Finding the biaxial strain in the (010) plane that gives ZrSnO4 (Cmmm) a target mean nearest-neighbour distance

At which biaxial strain in the (010) plane does the mean nearest-neighbour distance of ZrSnO4 (Cmmm) come to 2.0429 Å, within 0.0030 Å? To answer this, rigid-ion Morse calculations are run in LAMMPS at several settings. Calculations are possible at -3, -2, -1 and 0 %. Settings in between these values are not covered.

A first run is made at -3 %. It gives 2.0048 Å.

Because stretching a crystal usually moves its atoms apart, and the value so far is too low, the workflow moves to -1 %. This run gives 2.0408 Å. This result is within the tolerance, so the search ends here.